For Ta2O5 (Pmmn), the aim is a uniaxial stress of 2.46 GPa, within 0.20 GPa. The strain along [100] under uniaxial stress is varied, and each setting is calculated with PET-OMat-S+D3(BJ) in UPET. Runs can be carried out at -1, -0.5, +0.5 and +1 %, and at no other setting.

The initial run is made at -0.5 % and gives -1.17 GPa. So far the value is too low. The relevant fact is that more stretching needs more tensile stress. Accordingly, +0.5 % is tried next. Its result is 1.33 GPa. Fitting a straight line through the last two runs suggests about +0.95 %. At +1 %, the nearest available setting, the value is 2.55 GPa. This lies within the tolerance of the target, and the search ends.